## A search for a wanted lattice parameter a among crystals of space group Fm-3m that contain oxygen

The task is to find, among 14 crystals of space group Fm-3m that contain oxygen, a crystal with a lattice parameter a of 8.768 Å. The tolerance is 0.040 Å. The calculations use PET-OMat-S in UPET 0.3.1, one candidate at a time. For every candidate, the mean atomic mass is known beforehand. The following table gives it.

```
candidate  mean atomic mass (u)
BaCaMn2O6                  38.3
Ba2CaMoO6                  50.7
Ba2ZnReO6                  62.2
Sr2GaSbO6                  46.3
ZrFePb2O6                  65.7
LaLuAl2O6                  46.4
Lu2TiCoO6                  55.3
Ba2ScTaO6                  59.7
Ba2MnWO6                   60.9
La2MnCoO6                  48.8
TaPb2BiO6                  90.0
Ba2YTaO6                   64.1
SrCaRu2O6                  42.6
Ba2LaTaO6                  69.1
```

Within crystals of space group Fm-3m that contain oxygen, crystals with a higher mean atomic mass mostly show a larger lattice parameter a. This comes from earlier results. It guides which candidate we try.

BaCaMn2O6 is the first candidate. It gives a lattice parameter a of 7.828 Å.

The result is too low. The search moves to a higher mean atomic mass. The next candidate is Ba2LaTaO6, at 69.1 u. It yields 8.758 Å.

The search is complete. Ba2LaTaO6 reaches 8.758 Å, within the tolerance.